The aim is to find the share of Se replaced by S at which ZrHfSe4 (single layer) has a mean nearest-neighbour distance of 2.5827 Å, within 0.0030 Å. The mean nearest-neighbour distance is calculated with PBE in VASP 6.6.1. Calculations are available only at 0, 37.5, 62.5, 75 and 100 %.

The search begins at 75 %, with a result of 2.5763 Å. This lies below the target, and the direction is not yet known. The second run, at 100 %, gives 2.5551 Å. Drawing a straight line through the last two results gives about 67 % for the target. We use 62.5 %, the nearest available setting, and obtain 2.5841 Å. With 2.5841 Å at 62.5 %, the target of 2.5827 Å is met after three runs.